Among 11 films with (11-20) faces, we look for one whose ionisation energy lies within 0.100 eV of 4.327 eV. The calculations use the unnamed code at the r2SCAN level, one candidate at a time. Each candidate's band gap has already been calculated. The values are summarised in the table below.

| candidate | crystal structure | film | band gap (eV) |
|---|---|---|---|
| Ca6Zn4S5F10(11-20) | – | 10 Å, Zn at the surface | 3.0 |
| SrCdSnH2(11-20) | P3m1 | 9.5 Å | 0.7 |
| GdScO3(11-20) | – | 7 Å, Sc at the surface | 3.2 |
| Zn3Hg2SeS4(11-20) | R3m | 5.9 Å | 2.1 |
| AlInP2(11-20) | R3m | 9.9 Å | 1.4 |
| CdSnO3(11-20) | R-3 | 8.2 Å | 1.7 |
| Y2Sc2Si3(11-20) | P-6m2 | 4.7 Å | 0.2 |
| YAlInN3(11-20) | P3m1 | 8.1 Å | 1.2 |
| Y2GaInN4(11-20) | R-3m | 8.4 Å | 1.1 |
| MgCN2(11-20) | P6_3/mmc | 8.1 Å | 3.6 |
| AlInBiAs(11-20) | R3m | 15.6 Å | 0.6 |

The search draws on a trend seen in earlier results for films with (11-20) faces, where a larger band gap mostly comes with a higher ionisation energy. For the first candidate, MgCN2(11-20), the result is 5.339 eV. As the value exceeds the target, a crystal with a smaller band gap is chosen next. This is Zn3Hg2SeS4(11-20), at 2.1 eV, and the result is 6.152 eV. Against the rule of thumb, Zn3Hg2SeS4(11-20) takes the value further from the target. Clearly the band gap is not all that matters, and the search goes on. Since the value is too high, Y2Sc2Si3(11-20) is tried next because of its smaller band gap of 0.2 eV. Its result is 3.501 eV. The last two results, joined by a straight line, indicate a band gap of around 0.8 eV. The closest candidate still available is SrCdSnH2(11-20) (0.7 eV). Its result is 4.331 eV. That matches the target within the tolerance, and the search stops.